This entry records a search for the biaxial strain in the (010) plane at which Si2N2O (Cmc2_1) attains a density of 2.916 g/cm³ to within 0.007 g/cm³, using PBEsol in VASP 6.6.1. Calculations for this entry are available only at -3, -2, -1 and 0 %.

A first calculation at 0 % returns 2.773 g/cm³. So far the result is too low. It is known that stretching a crystal usually lowers its density, so -2 % is the natural next step, and it gives 2.863 g/cm³. A linear estimate from the last two results puts the target near -3.2 %, so the next run is at -3 %, the closest setting available, and gives 2.912 g/cm³. The value is close enough to the target of 2.916 g/cm³, which ends the search after three runs.